To find which of 10 films that contain tin reaches an electron affinity of 6.99 eV (within 0.10 eV), I calculated candidates one after the other using PBE in CP2K.

The table below collects the mean nearest-neighbour distance of the candidates from earlier calculations.

| candidate | crystal structure | film | mean nearest-neighbour distance (Å) |
|---|---|---|---|
| SnS(010) | Pnma | 8.0 Å | 2.5797 |
| SnPbSeS(11-20) | R3m | 6.4 Å | 2.6745 |
| BaCaSn2S4(010) | – | 12 Å, Ca at the surface | 2.6990 |
| SnO2(100) | rutile | 9.7 Å | 2.0751 |
| ZnCdSnO4(010) | – | 10 Å, Zn at the surface | 2.0621 |
| SnPbSe2(11-20) | R-3m | 4.3 Å | 2.8145 |
| Sn2SeS(11-20) | R-3m | 8.4 Å | 2.7217 |
| GeSnO4(100) | Cmmm | 9.7 Å | 1.9390 |
| HfSnS4(110) | Imma | 7.8 Å | 2.4678 |
| PtSnS(001) | P2_13 | 6.1 Å | 2.4225 |

To choose, I relied on what earlier results show for films that contain tin: where the mean nearest-neighbour distance is larger, the electron affinity is mostly smaller.

The first candidate was SnPbSeS(11-20), and its electron affinity came out as 3.98 eV. To bring the value up, I chose SnO2(100), with a smaller mean nearest-neighbour distance of 2.0751 Å, and it gave 7.05 eV. This one fits, and the search ended after two runs.